Calculations with MEAM in LAMMPS are used to find the strain along [11-20] under uniaxial stress at which CoCu (R-3m) has a volume per atom of 11.547 Å³, within 0.006 Å³. No settings other than -1.5, -0.75, 0, +0.75 and +1.5 % can be used for runs.

A value of 11.608 Å³ results from the initial run at 0 %. The value obtained so far is too high. Since stretching a crystal usually gives it more volume, −0.75 % was run next, and 11.580 Å³ was obtained. A linear estimate from the last two runs places the target at about −1.63 %. The run is made at −1.5 %, the nearest available setting, and gives 11.551 Å³. With this, 11.547 Å³ is reached within the tolerance, and no further setting is tried.